The minimum direct gap of Sn4Se3S5 (Cm) was to be brought to 0.451 eV, within 0.020 eV, by choice of the strain along [010] under uniaxial stress. The runs used PBEsol in VASP. The set of settings was fixed in advance at -3.6, -2.4, -1.2 and 0 %, so runs could be made at these values only.

The run at 0 % came first and gave 0.563 eV. After the first run at an extreme setting gave a value that was too high, the search was limited to settings on one side. The result for -1.2 % was 0.465 eV. The result fell within the tolerance, and no further runs were needed.